We want to know the biaxial strain in the (0001) plane for which the minimum direct gap of CdCl2 (R-3m) comes to 5.650 eV within 0.030 eV. Calculations with TASK, carried out in GPAW 26.7.0, will tell us. Before these calculations, all structures were relaxed with a different method, PBE+D3(BJ). The set of possible settings is fixed: runs can be made at 0, +1.5, +3 and +4.5 %, but not at any other value.

Our first run is at +3 %, and it comes out at 5.274 eV. The result falls short of the target. To find out which way to move, we need a second run, at 0 %, and this one gives 5.644 eV. The result is within the accepted tolerance, so we can stop.